We seek, among 12 crystals of the Cu3Au type, one whose shear modulus is 29.69 GPa within 5.00 GPa, calculating the shear modulus of one candidate at a time with PBEsol in VASP.

Volume per atom of the candidates, from earlier calculations:

\begin{tabular}{lr}
\hline
candidate & volume per atom (Å³) \\
\hline
AlPd3 & 14.25 \\
MnAg3 & 16.32 \\
GaFe3 & 11.65 \\
LuPd3 & 16.07 \\
Zn3Pb & 18.95 \\
AgIr3 & 14.62 \\
Zn3W & 13.81 \\
PtMo3 & 15.12 \\
Co3Mo & 11.09 \\
Mn3Sb & 13.27 \\
NiPd3 & 13.62 \\
Au3Pb & 19.58 \\
\hline
\end{tabular}

Among crystals of the Cu3Au type, a larger volume per atom has mostly gone with a lower shear modulus in earlier results. The choice of candidate follows this trend.

1. For Zn3Pb, the first candidate, the shear modulus is 6.73 GPa.
2. Since the last result is too low, the next candidate has a smaller volume per atom: MnAg3, at 16.32 Å³, giving 30.86 GPa.

The result matches the target 29.69 GPa, so this is the crystal looked for. The search stops after two runs.